### The pressure needed for a chosen maximum zone-centre phonon frequency without LO shift in La2ScAlO6 (P4/mmm)

For La2ScAlO6 (P4/mmm), which pressure brings the maximum zone-centre phonon frequency without LO shift to 804 cm⁻¹, within 2 cm⁻¹? We calculate it with r2SCAN, using VASP. Any run has to use one of 0, 2.5, 5 and 7.5 GPa. Settings in between are not available.

The first calculation is at 0 GPa, and it gives 757 cm⁻¹. The first run used a setting at the end of the range. Its result was too low. Only settings on one side remain. The next run uses 5 GPa. It gives 789 cm⁻¹. A straight line through the last two runs reaches the target at about 7.3 GPa. The nearest available setting is 7.5 GPa, and it gives 804 cm⁻¹. That is within the tolerance, so the search stops here.